**Finding the biaxial strain in the (001) plane that gives SiC3 (P-4m2) a chosen mean nearest-neighbour distance**

The biaxial strain in the (001) plane is varied for SiC3 (P-4m2). The aim is a mean nearest-neighbour distance of 1.7029 Å, with a tolerance of 0.0020 Å. SIESTA computes each run with PBEsol. The available settings are -2, -1, 0, +1 and +2 %. No others can be used.

We start at 0 %. The result is 1.6934 Å. The value so far is too low. We know that stretching a crystal usually moves its atoms apart. The next setting is therefore +2 %. It gives 1.7140 Å. Draw a straight line through the last two points. It meets the target near +0.9 %. At +1 %, the closest setting, we get 1.7037 Å. That lies within the tolerance. The search took three runs.